This part of the data set records a search for the strain along a shortest lattice vector under uniaxial stress that brings the mean nearest-neighbour distance of AlN (single layer) to 1.8029 Å, to within 0.0006 Å, using calculations with PET-OMAD-S in UPET. The settings available for runs are -1.6, -0.8, 0, +0.8 and +1.6 %, and each run uses exactly one of them.

The first run, at 0 %, gives 1.8014 Å.

The result up to here was too low. Given that stretching a crystal usually moves its atoms apart, the appropriate next setting was +1.6 %, and it gave 1.8049 Å.

Drawing a straight line through the two most recent results puts the target at about +0.69 %. The closest setting that can be used is +0.8 %, which gives 1.8032 Å.

This is within the tolerance of the target, so the search ended here after three runs.